The question here is at which pressure the volume per atom of Be4TeO7 (F-43m) reaches 9.208 Å³, within 0.030 Å³. We'll answer it with PET-OMat-S calculations in UPET 0.3.1. Keep in mind that the choices are 0, 3, 6 and 12 GPa. We can't do a run at any other setting.

We start at 0 GPa and get 9.368 Å³.

So far the result is too high. The physics helps here: pressure lowers the volume per atom. Following that, we pick 3 GPa, which comes out at 9.218 Å³.

That lands inside the tolerance around the target of 9.208 Å³, so we stop.